## Adjusting biaxial strain in the (001) plane to reach a target volume per atom in Nb (bcc)

For Nb (bcc), the biaxial strain in the (001) plane is varied until the volume per atom comes to 18.275 Å³ within 0.030 Å³, with each run calculated by r2SCAN in GPAW. For now, the runs are limited to the settings -3, -1.5, 0, +1.5 and +3 %.

The first run, at 0 %, gives 17.978 Å³. The value so far is too low. Because stretching a crystal usually gives it more volume, the next run uses +1.5 %, which gives 18.203 Å³. Since the value moved the right way but fell short, +3 % is tried next, with a result of 18.355 Å³. Neither +1.5 % nor +3 % is close enough, although these neighbouring settings give results on either side of 18.275 Å³. Of the two, +1.5 % is closer, at 18.203 Å³. A linear estimate between them reaches the target at roughly +2.2 %.